### Selecting from crystals that contain cadmium by minimum direct gap

The task was to identify, among 12 crystals that contain cadmium, a crystal with a minimum direct gap of 0.48 eV ± 0.07 eV. I calculated candidates one by one using PBE in GPAW.

From earlier calculations I already have the formation energy for every candidate, as shown in the following table.

| candidate | structure | formation energy (eV/atom) |
|---|---|---|
| Zn2CdSnO4 | C2/m | −1.0261 |
| ZnCd3Te2Se2 | Cmm2 | −0.5353 |
| MgCdHg2Se4 | Pmm2 | −0.5852 |
| ZnCdSe2 | R3m | −0.6476 |
| LaTlCdMoO6 | F-43m | −1.8188 |
| Mg3Cd3Te2SeS3 | P31m | −0.8444 |
| CdSi2SnO7 | C2 | −2.1063 |
| Cd3Te2Se | P3m1 | −0.5039 |
| Zn5CdSe3S3 | P3m1 | −0.7243 |
| ZnCdHgTe3 | Imm2 | −0.3643 |
| MgCdSn3Se5 | Cm | −0.5738 |
| Cd3SeS2 | P3m1 | −0.6432 |

Earlier results for crystals that contain cadmium show that those with a higher formation energy mostly have a smaller minimum direct gap. I use this to guide the choice.

My first calculation was for ZnCdSe2. It gave 0.62 eV. The result is above the target. Next came ZnCd3Te2Se2, with a higher formation energy of −0.5353 eV/atom, which gave 0.48 eV. This is the crystal the search was meant to find, and no further candidates need checking.